A crystal with a chosen electron affinity, picked from films with (11-20) faces that contain oxygen

Search over 14 films with (11-20) faces that contain oxygen for an electron affinity of 3.26 eV, within 0.10 eV. Method: r2SCAN. Program: the unnamed code. One candidate per run. Known band gap, taken from earlier calculations, per candidate:

| candidate | crystal structure | film | band gap (eV) |
|---|---|---|---|
| Y2ZnNiO6(11-20) | R-3 | 10.9 Å | 0.85 |
| BaSb2O6(11-20) | P-31m | 8.1 Å | 2.79 |
| LiAlO2(11-20) | R-3m | 5.6 Å | 4.22 |
| ZnCdO2(11-20) | P3m1 | 10.1 Å | 0.99 |
| ScZnGaO4(11-20) | R3m | 6.5 Å | 3.26 |
| Ga2CO(11-20) | R3m | 6.6 Å | 0.31 |
| MgCd2O3(11-20) | P3m1 | 3.5 Å | 2.14 |
| Mg3ZnO4(11-20) | R-3m | 7.5 Å | 1.88 |
| MgHfIn2O6(11-20) | P-3m1 | 7.0 Å | 2.34 |
| CoAgO2(11-20) | R-3m | 5.7 Å | 0.57 |
| LiNbO3(11-20) | R3c | 5.2 Å | 3.81 |
| KBrO3(11-20) | R3m | 8.9 Å | 4.73 |
| KSrCO3F(11-20) | P-6m2 | 7.8 Å | 4.21 |
| SrTa2O6(11-20) | P-31m | 10.6 Å | 4.69 |

For films with (11-20) faces that contain oxygen, earlier results indicate that the electron affinity is mostly smaller where the band gap is larger. The search uses this to decide which candidate to try.

Run 1 is Y2ZnNiO6(11-20). Its electron affinity comes out as 5.71 eV. That is too high. So the next candidate has a larger band gap: LiNbO3(11-20), with 3.81 eV. It gives 3.27 eV. This crystal meets the target. Done.